### Picking one of the crystals that contain scandium by its band gap

The task is to find, among 17 crystals that contain scandium, a crystal with a band gap of 3.3 eV give or take 0.2 eV. We work through the candidates one by one, using r2SCAN0 in VASP. All calculations start from crystal structures relaxed with PBEsol. The mean atomic mass of the candidates is already available and is listed here.

| candidate | structure | mean atomic mass (u) |
|---|---|---|
| Y2ScInN4 | P2/m | 49 |
| ScGaO3 | R-3 | 33 |
| Sc4Al3GaO12 | R3 | 26 |
| Sc3AlN4 | Cmmm | 27 |
| ScAlO3 | C2/m | 24 |
| LaScSi2O7 | C2 | 32 |
| Sc2GaInO6 | P-6m2 | 37 |
| Y2ScGaN4 | P2/m | 44 |
| Y2Sc2AlInN6 | P2/m | 41 |
| NaScO2 | I4_1/amd | 25 |
| ScAl3N4 | Pm-3m | 23 |
| Sc2GeTe2Se2 | P1 | 82 |
| YSc4GaN6 | P4mm | 35 |
| Sc2AlGaSe6 | R3 | 66 |
| YScInN3 | Imm2 | 48 |
| Sc6Al4GaInN12 | P-1 | 30 |
| ScBiTeO2 | I4mm | 83 |

For crystals that contain scandium, earlier results point to an opposite trend: a higher mean atomic mass mostly means a smaller band gap. That trend guides our choice.

1. The search opens with Sc2GaInO6, whose calculated band gap is 5.1 eV.
2. We are too high, which points to a crystal with a higher mean atomic mass. With 48 u, YScInN3 fits, and it gives 3.3 eV.

This is the crystal we were looking for.